Using PET-OMat-S in UPET, runs at several settings of biaxial strain in the (001) plane are made until the density of TaCd3 (Cu3Au type) lies within 0.009 g/cm³ of 10.841 g/cm³. The setting must be one of -1, -0.5, 0, +0.5 and +1 %, as no other runs are possible.

At 0 %, the first run gives 10.802 g/cm³.

So far the result is too low, and stretching a crystal usually lowers its density. This points to −0.5 % as the next setting. It gives 10.846 g/cm³.

Here the result meets the target of 10.841 g/cm³ within the tolerance, and the search is finished.

By interpolation, the setting for exactly 10.841 g/cm³ is about −0.443 %.